At which pressure does the minimum direct gap of HgPI2N (Amm2) come to 1.43 eV, within 0.04 eV? Calculations with GLLB-SC in GPAW 26.7.0 are used to answer this. The crystal structures were relaxed with rev-vdW-DF2 before these calculations. No runs can be made at settings other than 0, 1, 3 and 4 GPa.

The initial run is at 0 GPa. It gives 1.98 eV. The first run used the setting at one end of the range. Its value was too high. Only settings on one side are left, so 3 GPa is next. It gives 1.40 eV.

The result lies close enough to the target of 1.43 eV, so no further run is needed. The exact target of 1.43 eV lies at about 2.84 GPa when interpolated between the runs.